The Debye temperature of Y4P2Se3 (P-43m) depends on the share of Se replaced by S. We look for the share of Se replaced by S that gives 135.61 K, within 4.00 K. For this we run PET-MAD-S 1.6 calculations in UPET. Settings in between cannot be run. The allowed settings are 0, 33.3, 66.7 and 100 %.

At 100 %, the first run gives 214.69 K. The first run sits at one end of the available settings. Its value is too high. Settings on one side remain to be tried. Next comes 33.3 %, with a result of 175.96 K. The direction was right, but the step was too small. The next run is at 0 %. The result is 134.21 K. This value is close enough to the target. No further runs are needed. By interpolation between the runs, the value 135.61 K lies at about 1.1 %.